## Finding the biaxial strain in its plane at which WMoS4 (single layer) reaches a target mean nearest-neighbour distance

The goal is a mean nearest-neighbour distance of 2.395 Å for WMoS4 (single layer), within 0.002 Å, by adjusting the biaxial strain in its plane. The runs below were done with PBEsol in GPAW 26.7.0. Only the following settings can be run: 0, +1.5, +3 and +6 %.

At +1.5 % the result is 2.403 Å.

The value so far is too high. Since stretching a crystal usually moves its atoms apart, the next setting to try is 0 %, which gives 2.394 Å.

That is within tolerance of the target, so the search stops here.

Exactly 2.395 Å would lie at about +0.17 %, judging by interpolation between the runs.